Which biaxial strain in the (100) plane brings the mean nearest-neighbour distance of PtPb4 (P4/nbm) to 2.8837 Å, within 0.0010 Å? Calculations with PBEsol in GPAW can answer this. No settings other than -2.25, -1.5, -0.75 and 0 % can be used for the runs.

At 0 %, the calculation gives 2.8969 Å.

Because stretching a crystal usually moves its atoms apart, and the current value is too high, the appropriate next step is -1.5 %. The run there gives 2.8837 Å. With the result inside the tolerance, the search stops at this point.